To determine the biaxial strain in the (110) plane at which KNbO3 (cubic perovskite) attains a minimum direct gap of 2.062 eV, within 0.005 eV, a series of PBEsol calculations was carried out in CP2K 2026.2. Calculations are available only at -2.25, -1.5, -0.75 and 0 %, so the search is confined to these settings.

A first run at 0 % produces 2.124 eV.
With the first run placed at one end of the range of settings and its result too high, the remaining candidates all lay on one side, and the following run, at -1.5 %, gave 2.064 eV.
This lies within the tolerance, and the search ended there.